# Share of Si replaced by Ge needed for a target mean nearest-neighbour distance of Si (diamond)

This search varies the share of Si replaced by Ge for Si (diamond). The target mean nearest-neighbour distance is 2.4356 Å, within 0.0070 Å. Each run is a calculation with LDA in SIESTA. Runs are possible only at 0, 12.5, 50, 87.5 and 100 %.

At 100 %, the first run gives 2.4549 Å.

The value from the first run is too high. That run used an extreme setting, so only one direction is left. We take 87.5 % next. The result is 2.4223 Å.

Between 87.5 % and 100 % there is no further setting. The target 2.4356 Å lies between their results. Neither is within the tolerance. We report 87.5 % as the closest, with 2.4223 Å. A straight line through the two results gives about 93 %.